Finding the biaxial strain in the (10-10) plane at which ZnCdSn2O6 (R3) reaches a set minimum direct gap

This search concerns ZnCdSn2O6 (R3): which biaxial strain in the (10-10) plane gives a minimum direct gap of 1.229 eV, within 0.008 eV? Each run is a PBEsol calculation in Quantum ESPRESSO. Only the settings 0, +1, +2 and +3 % are available, so the search is limited to these values.

First setting: 0 %. Result: 1.295 eV.
The value from the first run, made at the extreme setting, is too high. With only one direction left, we take +1 % next. The result is 1.225 eV.
This meets the target of 1.229 eV within the tolerance. The search is complete.
The runs, interpolated, would give exactly 1.229 eV at about +0.94 %.